# Looking through crystals of space group Cm for a target volume per atom

Among 14 crystals of space group Cm, one with a volume per atom of 34.51 Å³, within 0.90 Å³, is wanted. The calculations are done with PET-OMAD-S in UPET, candidate by candidate. Before the search begins, the mean atomic mass is known for every candidate. The table lists these values.

| candidate | mean atomic mass (u) |
|---|---|
| AlGaIn2As3P | 73 |
| GaIn2P3 | 65 |
| CdHg2Te3 | 149 |
| SiGe7 | 67 |
| Al2SbAs | 63 |
| Al2In3Sb5 | 101 |
| Al2Ga2Se5S | 62 |
| Si3Ge11 | 63 |
| TiW2Si3Ge3 | 80 |
| MgTaVO6 | 39 |
| ZrHf3Si8 | 71 |
| YScB4N6 | 22 |
| TaVF | 84 |
| SiGe3Sn2N8 | 43 |

Earlier results for crystals of space group Cm show that those with a higher mean atomic mass mostly have a larger volume per atom. We use this to guide the choice of the next candidate. First, we calculate AlGaIn2As3P. The result is 24.70 Å³. Too low. The next choice is Al2In3Sb5, with a higher mean atomic mass of 101 u, and it yields 32.32 Å³. Since the result is below the target, we look for a higher mean atomic mass. CdHg2Te3, at 149 u, gives 34.52 Å³. This crystal is the one we were looking for, so the search ends after three runs.